### Tuning the mean nearest-neighbour distance of HgPbO3 (R32) through the biaxial strain in the (0001) plane

Which biaxial strain in the (0001) plane brings the mean nearest-neighbour distance of HgPbO3 (R32) to 2.2303 Å, give or take 0.0010 Å? Runs with PET-OMAD-S in UPET 0.3.1 settle it. The available runs cover -2, -1, 0, +1 and +2 % and nothing in between.

The search opens at 0 %, where the result is 2.2095 Å. The value so far is too low. Since stretching a crystal usually moves its atoms apart, the next setting to try is +2 %, which gives 2.2298 Å. This lies close enough to the target to end the search.